Of 9 crystals of space group Pm-3m that contain sulfur, the aim was to identify one with a band gap of 0.711 eV, to within 0.100 eV. The band gap was obtained with HSE06@PBE in GPAW, candidate by candidate. Prior to these calculations, PBE had been used to relax the crystal structures. The table below gives the mean atomic mass of every candidate, which was known beforehand.

```
candidate  mean atomic mass (u)
Li8SO3                       11
Mg3CdS4                      39
Pb4Se3S                     137
Li8S3O                       14
Rb8SeS3                      72
K8SeS3                       41
Mg3ZnS4                      33
Ag3SI                        97
K8Se3S                       48
```

For crystals of space group Pm-3m that contain sulfur, a higher mean atomic mass had mostly coincided with a smaller band gap in earlier results, so candidates were selected with this in mind.

The first candidate was K8SeS3, whose band gap came out as 3.109 eV. This was too high, so a crystal with a higher mean atomic mass was tried next: Pb4Se3S, with a mean atomic mass of 137 u. It gave 0.684 eV. This crystal met the target within the tolerance, which concluded the search after two runs.